We want the biaxial strain in the (001) plane at which InCuSe2 (I-42d) has a density of 5.829 g/cm³. A deviation of up to 0.006 g/cm³ is acceptable. The calculations use PBEsol in VASP 6.6.1. Only the settings -1.5, -0.75, 0, +0.75 and +1.5 % are open to us.

The starting point is 0 %. There the value is 5.785 g/cm³. So far the value is too low. We know that stretching a crystal usually lowers its density. The search therefore moves to −0.75 %. The result is 5.816 g/cm³.

Right direction, not yet far enough. The run at −1.5 % yields 5.847 g/cm³. −1.5 % and −0.75 % are neighbouring settings. The target of 5.829 g/cm³ lies between their results. Neither result is within the tolerance. The closest run is −0.75 %, at 5.816 g/cm³. A straight line between the two results reaches the target at about −1.06 %.